Among 13 films with (110) faces that contain oxygen, one with an ionisation energy of 4.416 eV, within 0.100 eV, is sought. Calculations use PBE in GPAW 26.7.0, for one candidate at a time. The crystal structures had been relaxed with PBEsol before these calculations.

Earlier calculations give the band gap of each candidate. The table lists these values.

```
candidate       crystal structure                    film  band gap (eV)
ZrO2(110)                I4_1/amd                   7.1 Å            3.3
Cd2As2O7(110)                C2/m                   5.5 Å            2.0
BeO(110)                 P4_2/mnm                   8.2 Å            5.9
Si4SbN3O2(110)                  –  9 Å, Sb at the surface            0.7
ZrSiO4(110)              I4_1/amd                   9.4 Å            4.3
HfTiO4(110)                Pmc2_1                  10.7 Å            3.1
SnO2(110)                I4_1/amd                   7.1 Å            1.6
Si3SO5(110)                     –  11 Å, S at the surface            3.3
SiO2(110)                  rutile                   5.9 Å            4.1
MgO(110)                rock salt                   4.5 Å            1.3
Si2N2O(110)                     –   9 Å, N at the surface            3.7
Ta2O5(110)                   Cmmm                  11.1 Å            2.4
In2Ge2O7(110)                C2/m                  10.5 Å            1.6
```

In earlier results for films with (110) faces that contain oxygen, the band gap and the ionisation energy mostly rise together. A larger band gap thus points to a higher ionisation energy. This guides the choice. The search begins with Cd2As2O7(110), which gives an ionisation energy of 7.296 eV. This lies above the target. We therefore try MgO(110), whose band gap is smaller, at 1.3 eV. Its result is 4.426 eV. This is the crystal that was sought.